Which pressure brings the lattice parameter a of NbW (Cmmm) to 3.1904 Å, within 0.0020 Å, can be answered with PBE calculations in SIESTA 5.4.2, and that is what was done here. The calculations can only be done at 0, 3, 6, 9 and 12 GPa, not at values in between.

A first calculation at 6 GPa comes out at 3.2085 Å. The value so far is too high, and since pressure usually shortens the lattice parameters, the next setting to try is 12 GPa, which gives 3.1853 Å.

With the target bracketed by 6 GPa and 12 GPa, a run at 9 GPa between them comes out at 3.1965 Å. The target of 3.1904 Å lies between the results for 9 GPa and 12 GPa, which are neighbouring settings, but neither result is within the tolerance. The closest is 12 GPa at 3.1853 Å, and a straight line between the two results would reach the target at about 10.6 GPa.

To keep track of everything, I have put all the runs in one table, in the order they were done.

| pressure (GPa) | a (Å) |
|---|---|
| 6 | 3.2085 |
| 12 | 3.1853 |
| 9 | 3.1965 |